The density of TiO2 (P2_1/c) as a function of pressure

The aim here is to find the pressure at which the density of TiO2 (P2_1/c) reaches 4.730 g/cm³, within 0.020 g/cm³. The calculations use PBEsol in the unnamed code. Calculations were possible only at 0, 4, 8, 12 and 16 GPa.

We start at 0 GPa, which gives 4.635 g/cm³. The value so far is too low. Since pressure raises the density, the next setting should lie on the side that corrects this, so we try 4 GPa, which gives 4.728 g/cm³. With this result inside the tolerance, we can stop the search.